**Searching crystals of space group Cc for a chosen volume per atom**

The task: find, among 13 crystals of space group Cc, a crystal whose volume per atom is 14.1 Å³, within 0.3 Å³. Each candidate gets its own PBE+U calculation in VASP. The mean atomic mass is known for all candidates. The table collects it.

<table>
<tr><th>candidate</th><th>mean atomic mass (u)</th></tr>
<tr><td>MgV4NiO8</td><td>29.63</td></tr>
<tr><td>SrCr2SiO6</td><td>31.57</td></tr>
<tr><td>Ba2MnOF6</td><td>45.96</td></tr>
<tr><td>Li2Mn3SnO8</td><td>30.39</td></tr>
<tr><td>Ba4MnCoO6</td><td>63.27</td></tr>
<tr><td>Cs2MnP2O7</td><td>41.22</td></tr>
<tr><td>KNa5NiO4</td><td>25.16</td></tr>
<tr><td>Li2Fe3SbO8</td><td>30.80</td></tr>
<tr><td>Li2NbCr3O8</td><td>27.91</td></tr>
<tr><td>BaSrV3O9</td><td>37.27</td></tr>
<tr><td>SrTbMn4O7</td><td>44.48</td></tr>
<tr><td>Li5V2O6</td><td>17.89</td></tr>
<tr><td>BaCoAgF6</td><td>46.46</td></tr>
</table>

Among crystals of space group Cc, a higher mean atomic mass mostly goes with a larger volume per atom, according to earlier results. This guides our next pick.

Our first choice, Ba2MnOF6, yields 15.5 Å³. Since the value lies above the target, we move to a lower mean atomic mass and take Cs2MnP2O7, at 41.22 u. It yields 20.4 Å³. The value for Cs2MnP2O7 departs from the target, against expectation. We keep in mind that the mean atomic mass is only a guide, and go on. Since the value lies above the target, we move to a lower mean atomic mass and take Li5V2O6, at 17.89 u. It yields 9.4 Å³. The last two results, on a straight line, place the target at a mean atomic mass near 27.86 u. Li2NbCr3O8 lies closest with 27.91 u and gives 10.6 Å³. The result falls short, so we pick BaSrV3O9, whose mean atomic mass is higher at 37.27 u. We obtain 14.3 Å³. That value matches the target, 14.1 Å³, and the search ends after five runs.